I tried to identify which of 8 crystals of space group P-3m1 that contain bromine has a static permittivity matching 5.6 within 0.1. For this I ran PBEsol calculations in VASP 6.6.1, one candidate at a time.

From earlier calculations, I already knew the band gap of each candidate. These values are listed here:

```
candidate  band gap (eV)
K3BrCl2             4.53
Li2CuBr3            2.04
Cs2NaBr3            3.98
Rb3BrCl2            4.43
CsRbBr2             4.23
KAgBr2              2.11
Cs3Br2Cl            4.65
Na3BrCl2            4.17
```

Earlier results for crystals of space group P-3m1 that contain bromine show that those with a larger band gap mostly have a lower static permittivity. I used this to guide my choice.

1. My first calculation was for Cs2NaBr3, with a result of 6.9.
2. To bring the result down, I went to CsRbBr2, which has a larger band gap (4.23 eV). Its result was 5.6.

So this is the crystal I was searching for, and I stopped at this point.